# Selecting a crystal from crystals of space group P3m1 that contain carbon by its formation energy

In this section I try to find which of 14 crystals of space group P3m1 that contain carbon has a formation energy of 0.716 eV/atom to within 0.050 eV/atom, calculating the formation energy of one candidate after another with PBE in CP2K 2026.2. The table below gives the volume per atom for each candidate, taken from earlier calculations.

| candidate | volume per atom (Å³) |
|---|---|
| Hf3Mo3C2N4 | 11.33 |
| Si5Sn3C4 | 16.69 |
| VBC2 | 8.99 |
| TiWC | 12.56 |
| HfSi2C3 | 12.85 |
| TiMoC | 12.71 |
| AlWCO | 11.79 |
| Hf3Nb3Al2C4 | 14.32 |
| Si2GeSnC2 | 15.88 |
| Si5Ge3C4 | 14.63 |
| Ge3Sn2C3 | 17.75 |
| Zr2HfCN2 | 12.36 |
| Si2GeC3 | 11.43 |
| Nb3Al2W3C4 | 12.96 |

The choice of candidates was guided by earlier results for crystals of space group P3m1 that contain carbon, which show that those with a larger volume per atom mostly have a higher formation energy as well.

I started with Si2GeC3, and its formation energy comes out as 0.135 eV/atom. The result is too low, which points to a larger volume per atom. The next candidate is therefore Nb3Al2W3C4, with a volume per atom of 12.96 Å³, and it gives −0.277 eV/atom. This does not fit the rule of thumb, since the result for Nb3Al2W3C4 is further from the target, which means that more than the volume per atom is involved, and the search continues. Since the result is too low, I chose a crystal with a larger volume per atom next, namely Si5Sn3C4 (16.69 Å³), and it gives 0.592 eV/atom. From a linear estimate based on the last two results, the target lies at a volume per atom of about 17.22 Å³. I therefore chose Ge3Sn2C3, the nearest remaining candidate with 17.75 Å³, which gives 0.738 eV/atom. This meets the target of 0.716 eV/atom within the tolerance, so the search ends with this crystal after four runs.